The aim is a volume per atom of 19.112 Å³ (tolerance 0.010 Å³) for InBP2 (P3m1), to be reached by varying the strain along [0001] under uniaxial stress. Calculations use revPBE in SIESTA 5.4.2. Runs can be carried out only at 0, +1, +2 and +3 %, with no intermediate settings.

The search begins at 0 %, with a result of 18.875 Å³. The value obtained so far is too low. It is known that stretching a crystal usually gives it more volume, so the search moves to +1 % and obtains 18.960 Å³. From a straight line through the last two runs, the target lies near +2.8 %. Running at the nearest setting, +3 %, yields 19.113 Å³. This value falls inside the tolerance, which concludes the search.

The complete sequence of runs is given in the table below.

| strain (%) | volume per atom (Å³) |
|---|---|
| 0 | 18.875 |
| 1 | 18.960 |
| 3 | 19.113 |